Finding the share of Rb replaced by Cs at which RbI (rock salt) reaches a target entropy at 298 K

To find the share of Rb replaced by Cs at which the entropy at 298 K of RbI (rock salt) is 60.41 J/(K·mol of atoms), within 0.20 J/(K·mol of atoms), I ran a series of calculations with PBEsol in Quantum ESPRESSO 7.5. I should add that I can only run the calculations at 0, 25, 50, 75 and 100 % and at nothing in between.

The first run, at 0 %, gave 59.05 J/(K·mol of atoms).

Since the starting run sat at the extreme end of the range and its result was already too low, the search could only move the other way. I tried 50 % next and got 61.66 J/(K·mol of atoms).

Drawing a straight line through the last two results puts the target at roughly 26 %. The closest setting I could use was 25 %, and there the result was 60.54 J/(K·mol of atoms).

Since this lies within the tolerance, the search was complete after three runs.

For reference, the table below lists every run from above in the order it was done.

```
share replaced (%),entropy at 298 K (J/(K·mol of atoms))
0,59.05
50,61.66
25,60.54
```